## Searching crystals that contain sodium for a given volume per atom

One of 12 crystals that contain sodium is to be found whose volume per atom is 33.8 Å³, to within 0.7 Å³. AM05 calculations in VASP treat one candidate at a time. The mean atomic mass of each candidate is already known:

```
candidate             mean atomic mass (u)
NaI (rock salt)                         75
NaSnP (P6_3mc)                          58
BaNaZrBiO6 (F-43m)                      56
KNa2Sb (Heusler)                        52
NaCuCl2 (P4/mmm)                        39
NaLiVBiO6 (R3)                          39
Na2AlGaS4 (I-4)                         34
NaCu2 (cubic Laves)                     50
NaLi2AgSe2 (P-4m2)                      50
Na2LiCuTe2 (P-6m2)                      62
Na2Se (antifluorite)                    42
NaHO (Cmcm)                             13
```

In earlier results for crystals that contain sodium, mean atomic masses and volumes per atom mostly rise together. A higher mean atomic mass thus suggests a larger volume per atom.

For NaCuCl2, the first candidate, the volume per atom is 18.6 Å³. The value falls short of the target, so the choice moves to a higher mean atomic mass. NaI (75 u) gives 34.2 Å³. With this result the target 33.8 Å³ is met, and this crystal is the answer.